Search for a target effective electron mass among crystals of three elements

The search seeks, among 12 crystals of three elements, one with an effective electron mass of 0.27 mₑ to within 0.04 mₑ, calculating each candidate in turn with LDA in CP2K 2026.2. Structural relaxation preceded the calculations and was done with rVV10. The table lists the minimum direct gap of each candidate as obtained in earlier calculations.

```
candidate  structure  minimum direct gap (eV)
CdSn3O4         P4mm                     1.30
Ga2Ge2O5       P-3m1                     0.75
H3CCl         P2_1/c                     5.13
B6AsN5           R32                     1.55
H3CF          P2_1/c                     7.20
ZnSn3O4         P4mm                     1.63
AlB3N4          Amm2                     2.73
MgSn3O4         P4mm                     1.78
SnPb5O6           Pm                     1.47
Sn2SeS          Amm2                     0.38
AlBN2           Amm2                     2.76
Ge2SeS          Amm2                     0.76
```

The choice is guided by earlier results for crystals of three elements, in which the effective electron mass is mostly larger where the minimum direct gap is larger.

1. The first candidate, AlBN2, gives an effective electron mass of 0.48 mₑ.
2. Too high, so the search turns to a smaller minimum direct gap, choosing ZnSn3O4 (1.63 eV), which gives 0.56 mₑ.
3. Against the rule of thumb, ZnSn3O4 lies further from the target, a sign that minimum direct gap is not all that counts. To lower the result, Sn2SeS, with a smaller minimum direct gap of 0.38 eV, is calculated next: 0.20 mₑ.
4. A straight line through the last two results puts the target at a minimum direct gap of about 0.62 eV. Of those left, Ga2Ge2O5 comes nearest (0.75 eV) and gives 0.19 mₑ.
5. The result for Ga2Ge2O5 moved away from the target, against the rule of thumb, so minimum direct gap is not the only factor. To raise the result, CdSn3O4, with a larger minimum direct gap of 1.30 eV, is calculated next: 1.03 mₑ.
6. From the last two results, a linear estimate gives a minimum direct gap of about 0.80 eV. The closest candidate left is Ge2SeS (0.76 eV), which gives 0.27 mₑ.

It is thus the crystal sought, found after six runs.